**The minimum direct gap of films with (010) faces: locating a match**

The task: find, among 10 films with (010) faces, a crystal whose minimum direct gap equals 0.31 eV to within 0.06 eV. PBE calculations in VASP handle one candidate at a time.

Earlier calculations supply the mean nearest-neighbour distance for all candidates. We list them in the table below.

```
candidate	crystal structure	film	mean nearest-neighbour distance (Å)
ZnAs(010)	Pbca	11.0 Å	2.4772
Sc3InN4(010)	C2/m	6.5 Å	2.0943
HfO2(010)	P2_1/c	10.4 Å	2.0323
MgZn2O3(010)	Imm2	19.6 Å	1.9693
Al2GaP3(010)	Cc	17.5 Å	2.3665
AlIn2SbP2(010)	Imm2	10.7 Å	2.5473
Ga2SbAs(010)	Pmc2_1	14.6 Å	2.5455
AlGa2N3(010)	Imm2	14.3 Å	1.9066
Sb2Te2Se(010)	Pm	10.5 Å	2.8003
BaSeS(010)	Cc	9.8 Å	2.5508
```

Earlier results for films with (010) faces show that those with a larger mean nearest-neighbour distance mostly have a smaller minimum direct gap. We use this to guide the choice.

First we compute Sc3InN4(010) and find a minimum direct gap of 1.00 eV. The result exceeds the target. Next comes ZnAs(010), whose mean nearest-neighbour distance is larger at 2.4772 Å, and it yields 1.02 eV. The result for ZnAs(010) moves away from the target, against the rule of thumb, so the mean nearest-neighbour distance is not all that counts. The search continues. We need a larger mean nearest-neighbour distance and take Sb2Te2Se(010), with 2.8003 Å. It returns 0.32 eV. This meets the target 0.31 eV, so this crystal is the one we look for. The search ends after three runs.